Among 13 point defects in crystals that contain nitrogen, one is sought whose substitution energy is 6.65 eV, within 0.40 eV. Each candidate is calculated in turn, using LDA in the unnamed plane-wave code. The following table collects known values. It lists the change in volume per atom of each candidate, as found in earlier calculations.

| candidate | crystal structure | defect | change in volume (%) |
|---|---|---|---|
| Y2ScAlN4 | R-3m | C-doped, cell of 32 atoms | 0.78 |
| Sc3In2N5 | R-3m | Al-doped, cell of 30 atoms | -2.28 |
| Sc3InN4 | Cmmm | Ge-doped, cell of 32 atoms | 5.09 |
| Ga4PN3 | P-43m | C-doped, cell of 32 atoms | 0.39 |
| ZrHf2Ti2N5 | R3m | Ta-doped, cell of 40 atoms | -0.66 |
| Ta2W2CN3 | Cmm2 | Nb-doped, cell of 32 atoms | 0.38 |
| Nb2CN | P-6m2 | Cl-doped, cell of 48 atoms | 1.37 |
| MoN | P6_3/mmc | Bi-doped, cell of 32 atoms | 3.76 |
| Ti6C5N | C2/m | O-doped, cell of 36 atoms | -0.25 |
| Si3Ge3N8 | Imm2 | In-doped, cell of 28 atoms | 3.50 |
| InN | wurtzite | Pb-doped, cell of 36 atoms | 1.14 |
| Zr2NbMoN4 | Pmm2 | Ta-doped, cell of 32 atoms | -0.02 |
| Hf4CN2 | I4/mmm | S-doped, cell of 35 atoms | 2.58 |

The choice is guided by earlier results. For point defects in crystals that contain nitrogen, those with a larger change in volume per atom mostly show a higher substitution energy.

The search starts with Pb-doped InN. It gives 1.77 eV. This falls short of the target. The next crystal, In-doped Si3Ge3N8, has a larger change in volume per atom of 3.50 %. Its result is 2.94 eV. The value is too low. So the search moves to a larger change in volume per atom. The next candidate is Ge-doped Sc3InN4 (5.09 %), which gives 6.57 eV. The value is close enough to 6.65 eV. This crystal is therefore the answer.